**Setting the volume per atom of AlGaO3 (R3) through the choice of biaxial strain in the (0001) plane**

Question: at which biaxial strain in the (0001) plane does the volume per atom of AlGaO3 (R3) reach 9.94 Å³, within 0.02 Å³? We answer it with calculations using PET-OMat-S in UPET. The available settings are 0, +0.75, +1.5 and +2.25 %. There are no runs at any other setting.

The first run is at +2.25 % and gives 10.17 Å³.

Current value: too high. The physics says that stretching a crystal usually gives it more volume, so the next setting is +0.75 %, and it yields 9.94 Å³.

This lies within the tolerance of the target, and the search is done.